We search 8 crystals that contain germanium for an effective electron mass of 0.509 mₑ, within 0.010 mₑ, using rSCAN calculations in GPAW, one candidate after another. Structures were not relaxed with the method used here but earlier, with rev-vdW-DF2.

Before starting, look at the band gap of the candidates, which earlier calculations provide:

```
candidate          band gap (eV)
Ge4Se3S (Pm)                0.96
Ge6Sn2Se5S3 (Pm)            0.93
Ge3SnS4 (Pm)                1.11
Ge3SnSe4 (Pm)               0.74
Ge2BiSbTe5 (P3m1)           0.40
Ge4Te2SeS (Pm)              0.41
Ge3I4Br2 (P-3m1)            1.39
GeO (Pnma)                  1.61
```

Earlier results for crystals that contain germanium show that those with a larger band gap mostly have a larger effective electron mass, and this guides the choice.

The first candidate is Ge4Te2SeS, with an effective electron mass of 0.245 mₑ.

With the value below the target, Ge3SnS4 is chosen for its larger band gap of 1.11 eV. It yields 0.255 mₑ.

Since the result is too low, we pick a crystal with a larger band gap, namely GeO (1.61 eV), and get 0.549 mₑ.

That is too high, so the next candidate should have a smaller band gap: Ge3I4Br2, with 1.39 eV. It gives 0.503 mₑ.

That is within the tolerance, so this crystal is the answer, found after four runs.